At which biaxial strain in the (001) plane does the mean nearest-neighbour distance of InAgTeSe (I2_12_12_1) reach 2.711 Å, within 0.001 Å? Calculations with PBE in VASP answer this. Only the values -2.4, -1.6, -0.8 and 0 % can be sampled in the calculations.

A first run at −1.6 % yields 2.702 Å. The value is too low at this point. We moved to −0.8 %, since stretching a crystal usually moves its atoms apart. The new value is 2.706 Å. A linear estimate from the last two runs puts the target near +0.20 %. The closest setting is 0 %. It gives 2.711 Å. The target is reached at 0 %, where the value is 2.711 Å. This took three runs.